Among 11 crystals that contain thallium, we seek one whose density is 4.03 g/cm³, to within 0.20 g/cm³. Each candidate is calculated in turn with PBE, using VASP.

For all candidates, the mean atomic mass is known in advance. The values are as follows.

```
candidate,structure,mean atomic mass (u)
CsTlH2,P4/mmm,84.8
Tl3Te2,Pm-3m,173.7
Li3TlF2,R-3m,43.9
Al3Ga5In2Tl2N12,P1,51.5
AlInTl2B4Sb4P4,P1,75.3
YTl,CsCl type,146.6
TlPdN,P6_3/mmc,108.3
TlB,Fd-3m,107.6
Tl2H,R-3m,136.6
ZnTlBr3,cubic perovskite,101.9
TlBr,CsCl type,142.1
```

Since earlier results for crystals that contain thallium show that a higher mean atomic mass mostly accompanies a higher density, we let the mean atomic mass guide the choice.

1. For Tl3Te2, the first candidate, the density is found to be 6.54 g/cm³.
2. The result exceeds the target. We therefore turn to TlPdN, whose mean atomic mass is lower at 108.3 u, and obtain 10.53 g/cm³.
3. The result for TlPdN has moved away from the target, contrary to the rule of thumb. Evidently the mean atomic mass is not all that determines the outcome. The search continues. As the result is too high, we proceed to Li3TlF2, whose mean atomic mass of 43.9 u is lower. The calculation gives 4.08 g/cm³.

The value is within the tolerance of the target, and this crystal is the one sought.